Finding a crystal with a given elastic constant C12 among crystals that contain beryllium

I search 10 crystals that contain beryllium for an elastic constant C12 of 40.2 GPa, within 3.0 GPa, calculating each candidate in turn with PET-OMAD-S in UPET 0.3.1.

Earlier calculations provide the volume per atom for all candidates, as follows.

```
candidate,structure,volume per atom (Å³)
BeCu,CsCl type,9.47
Ta2Be,I4/mcm,14.46
Be5Co,F-43m,7.92
Be5Pt,F-43m,8.75
ZnBeGeSnP4,I-4,19.59
Be2Pb2AsP3,R3m,21.19
BeCd3Se2S2,P3m1,23.56
Zn3Be2Hg3S8,P3m1,19.98
Be2HgTe2Se,I-4m2,23.86
CaBe2As2,P-3m1,17.27
```

Earlier results for crystals that contain beryllium show that those with a larger volume per atom mostly have a smaller value of elastic constant C12. I use this to choose the next candidate.

The search begins with BeCu. Its elastic constant C12 is 119.2 GPa. Too high, so I move to a larger volume per atom and pick Be2HgTe2Se (23.86 Å³). The result is 27.6 GPa. Linear estimate from the last two runs: a volume per atom of about 21.88 Å³. Of those left, Be2Pb2AsP3 (21.19 Å³) is nearest and gives 38.3 GPa. Be2Pb2AsP3 meets the target with 38.3 GPa, after three runs.